**Search over strain along [100] under uniaxial stress for the target uniaxial stress of Ti3VSi4 (Pmmm)**

The task is to determine the strain along [100] under uniaxial stress that brings the uniaxial stress of Ti3VSi4 (Pmmm) to -3.9 GPa within 0.3 GPa. All runs use PBEsol in VASP 6.6.1. The set of permitted settings is -2.4, -1.2, +1.2 and +2.4 %. Runs outside this set are not possible.

The search starts at -1.2 %, which gives -1.9 GPa.

More stretching needs more tensile stress. With the value too high, this points to -2.4 % as the next setting. Result: -3.8 GPa.

This is within tolerance of the target, and the search ends.